## Adjusting the pressure to reach a required lattice parameter a of NiPtSi2 (Pmn2_1)

A lattice parameter a of 3.4576 Å, within 0.0040 Å, is targeted for NiPtSi2 (Pmn2_1) by varying the pressure. All runs were made in UPET 0.3.1 with PET-OMat-S. Calculations can be carried out at 0, 3, 6, 9 and 12 GPa only.

At 0 GPa, a value of 3.4996 Å is obtained. The value so far is too high. Since pressure usually shortens the lattice parameters, the next run uses 3 GPa, which gives 3.4769 Å.

A straight line through the last two runs reaches the target at about 5.6 GPa. The nearest available setting is 6 GPa, which gives 3.4557 Å. The target of 3.4576 Å is thus met within tolerance, and the search stops here.